## Finding a crystal with a set shear modulus among crystals of space group I-4m2 that contain nitrogen

The aim is to find, among 10 crystals of space group I-4m2 that contain nitrogen, a crystal with a shear modulus of 127.1 GPa, to within 4.0 GPa. Each candidate is calculated in turn with PBEsol in the unnamed code. Known formation energies from earlier calculations, one per candidate:

| candidate | formation energy (eV/atom) |
|---|---|
| GaIn2As2N | −0.0338 |
| Ti2Mo2CN | −0.6786 |
| TiMoN | −0.9456 |
| Ga3In2N5 | −0.3006 |
| Hf2TiNbN4 | −1.7001 |
| AlGa2In2N5 | −0.4733 |
| Ga2InN3 | −0.3435 |
| Zr2HfAlN4 | −1.6317 |
| Zr2Mo2CN | −0.5481 |
| Ti4CN2 | −1.4387 |

Earlier results for crystals of space group I-4m2 that contain nitrogen show that those with a higher formation energy mostly have a lower shear modulus. I use this to guide the choice.

1. The search begins with AlGa2In2N5, with a shear modulus of 80.5 GPa.
2. Since the value falls short, I move to a lower formation energy and choose TiMoN (−0.9456 eV/atom). The result is 121.2 GPa.
3. Below the target, so the next candidate should have a lower formation energy. Ti4CN2, at −1.4387 eV/atom, gives 127.2 GPa.

This is the crystal I was looking for, so the search ends here.